The search concerns MgSc6CdC2 (Fm-3m): which biaxial strain in the (001) plane gives a mean nearest-neighbour distance of 2.435 Å, within 0.002 Å? It is carried out with PBEsol in GPAW 26.7.0. Calculations are possible at -1.5, 0, +1.5 and +3 % and at no other setting.

The first run is made at 0 %. Result: 2.458 Å. The value so far is too high. Since stretching a crystal usually moves its atoms apart, -1.5 % was run next. It gave 2.435 Å. The target is reached within the tolerance, and the search is stopped.